For Mg4CBr4 (I4/mmm), the pressure is sought at which the mean nearest-neighbour distance equals 2.536 Å to within 0.006 Å. The runs are done with SevenNet-l3i5 in SevenNet 0.13.0. Runs are available only at 0, 1.5, 3 and 6 GPa.

A first calculation at 0 GPa yields 2.583 Å. It is known that pressure usually brings the atoms closer together. The value so far being too high, 3 GPa was chosen next and gave 2.548 Å. Continuing in the same direction, the next run at 6 GPa gives 2.518 Å. Settings 3 GPa and 6 GPa are next to each other and their results enclose the target of 2.536 Å. Neither is close enough. The closer of the two is 3 GPa, at 2.548 Å. On a straight line between them, the target lies near 4.2 GPa.